Using CP2K 2026.2 with PBE, runs for HfO2 (I4_1/amd) at different values of thickness of a film with (001) faces are made until the minimum direct gap comes within 0.02 eV of 3.78 eV. Available settings for the runs: 5.2, 7.8, 10.5 and 13.1 Å, and no others.

At 7.8 Å, the first calculation returns 3.93 eV. That is too high, and one run does not show which way to move, so a second run goes at 5.2 Å. It gives 4.15 eV. Since the value moved the wrong way, 10.5 Å, on the other side, is tried next and gives 3.81 eV. The value moved toward the target without reaching it. A run further along, at 13.1 Å, returns 3.77 eV. This meets the tolerance. Search finished.